# Finding the share of N replaced by C at which Zr3HfN4 (Cmmm) reaches a wanted lattice parameter a

We look for the share of N replaced by C at which Zr3HfN4 (Cmmm) has a lattice parameter a of 6.486 Å (to within 0.008 Å), using PBE in VASP 6.6.1. Runs can be performed at 0, 25, 50, 75 and 100 %, but not at any intermediate setting.

A first run at 75 % gives 6.604 Å.

This is too high, and one run does not show which way to go, so we try 25 %, which gives 6.534 Å.

We moved in the right direction but fell short, and try 0 % next. It gives 6.482 Å.

This is within the tolerance, so the search ends here after three runs.